Among 11 point defects in crystals that contain nickel, we are looking for one with a defect formation energy of 3.8 eV, within 0.1 eV. We compute the defect formation energy for one crystal after another, using PET-OMAD-S in UPET 0.3.1.

We start from what earlier calculations tell us about the maximum shift of a host atom of each candidate:

| candidate | crystal structure | defect | max. shift of a host atom (Å) |
|---|---|---|---|
| In3Ni2 | P-3m1 | In vacancy (6-fold site), cell of 29 atoms | 0.210 |
| NiB | Cmcm | N interstitial, cell of 25 atoms | 0.625 |
| Al5Ni3 | P4/mmm | Ni vacancy (site 3 of 3), cell of 31 atoms | 0.185 |
| CoNi2B3 | Amm2 | B vacancy (site 1 of 4), cell of 35 atoms | 0.109 |
| ZnNiCu2 | P4/mmm | Cu vacancy, −1.6% biaxial strain in the (001) plane, cell of 31 atoms | 0.060 |
| AlNiCu | Imm2 | Al vacancy, cell of 26 atoms | 0.196 |
| Ti4NiPt3Si8 | Pm | Si vacancy (next to 4 Pt and 2 Ti), cell of 31 atoms | 0.359 |
| Ni2SbAs | P-6m2 | Sb vacancy, cell of 31 atoms | 0.086 |
| NiRuSiGe | P2_1 | Si-on-Ge antisite, cell of 32 atoms | 0.064 |
| TiCoNiSi6 | P3m1 | H interstitial, cell of 37 atoms | 0.096 |
| Ni2Pd2Si3Ge | Pm | Si vacancy (site 3 of 3), cell of 31 atoms | 0.186 |

We can use a trend from earlier results: among point defects in crystals that contain nickel, the maximum shift of a host atom and the defect formation energy mostly rise together. So when the defect formation energy should be higher, we pick a candidate whose maximum shift of a host atom is larger. The first candidate is the B vacancy in CoNi2B3, which gives 0.7 eV. With the value below the target, the N interstitial in NiB is tried next for its larger maximum shift of a host atom of 0.625 Å. The result is 3.8 eV. This result is close enough to 3.8 eV, which makes it the crystal we were after.